Out of 10 crystals that contain tungsten, we want one whose minimum direct gap comes to 1.6 eV, with a tolerance of 0.1 eV. The minimum direct gap is computed with PBE+D3(BJ) in VASP 6.6.1, one candidate after another. For every candidate, the mean atomic mass is known beforehand and listed here.

```
candidate   structure  mean atomic mass (u)
W2Mo2Te5S3         Pm                107.81
W4SeS7             Pm                 86.56
W2Te3Se         P-3m1                138.24
W4MoS10            Cm                 76.79
WMoS4            C2/m                 68.01
WMoSe2S2        P-3m1                 83.64
WMo3Se7S         P3m1                 88.05
W2TeSe3          Pmm2                122.03
W2SeS3           P2/m                 90.47
WMo3Se5S3          Pm                 80.23
```

Among crystals that contain tungsten, a higher mean atomic mass mostly goes with a smaller minimum direct gap, according to earlier results. That helps us decide which candidate to try. First we calculate W2TeSe3 and get 0.9 eV. That is too low, so we move to a crystal with a lower mean atomic mass: WMoS4, at 68.01 u. It gives 1.6 eV. This is the one we were looking for, found after two runs.